A transverse speed of sound of 2.7 km/s, within 0.1 km/s, is the target for a search among 10 crystals of 5 elements. The calculations use PET-OMat-S in UPET 0.3.1, one candidate after another. The volume per atom of each candidate is known from earlier calculations and is listed below.

```
candidate             volume per atom (Å³)
HfNbVMoO8 (P2)                      13.401
Al5Ga2InAs6P2 (Pm)                  23.526
Zn3HgTe2SeS (Cm)                    27.287
Zn3Al3As2PS3 (Cm)                   21.453
Al2GaIn3As3P3 (P31m)                25.000
Mg3Zn2Cd5Se4S6 (P1)                 25.294
Sc2TaNbRu4Si4 (Pm)                  15.468
KNbCdWO6 (F-43m)                    13.161
Ba2SrCaLi4Bi4 (C2/m)                30.806
GaAgHg2Se3S (Cm)                    27.247
```

The search is guided by a trend seen in earlier results for crystals of 5 elements: where the volume per atom is larger, the transverse speed of sound is mostly lower. The first candidate is Mg3Zn2Cd5Se4S6, with a transverse speed of sound of 2.1 km/s. The value is too low. With a smaller volume per atom of 21.453 Å³, Zn3Al3As2PS3 is next and gives 3.2 km/s. The last two results, joined by a straight line, call for a volume per atom near 23.199 Å³. Among those left, Al5Ga2InAs6P2 (23.526 Å³) is closest. It gives 3.1 km/s. The value is too high. With a larger volume per atom of 25.000 Å³, Al2GaIn3As3P3 is next and gives 2.7 km/s. This is the crystal that was looked for, and the search stops here.